# A crystal with a set bulk modulus among crystals of space group P1 that contain oxygen

Goal: among 11 crystals of space group P1 that contain oxygen, one with a bulk modulus of 89.3 GPa, within 5.0 GPa. Candidates run one by one with PBEsol in the unnamed plane-wave code. The table gives the formation energy of each candidate, taken from earlier calculations.

```
candidate,formation energy (eV/atom)
Si2GeSnO8,-2.1675
ScInSiGeO7,-2.4553
CsK3Tl4O4,-0.9733
ScGaSiGeO7,-2.4951
ZrTiV2O8,-2.8065
Ti3GeN4O2,-1.5289
Cs3KTl4O4,-0.9767
TaNbV2O10,-2.5324
Li2H6SeSO10,-1.2989
Y5In3O12,-2.8419
Sc2AlGa4InO12,-2.3931
```

Earlier results for crystals of space group P1 that contain oxygen show that those with a higher formation energy mostly have a lower bulk modulus. This guides the choice.

The first candidate, ZrTiV2O8, gives 190.0 GPa. The result is too high, so Ti3GeN4O2 follows, its formation energy higher at -1.5289 eV/atom. Result 90.8 GPa. That meets the target. The search ends with this crystal after two runs.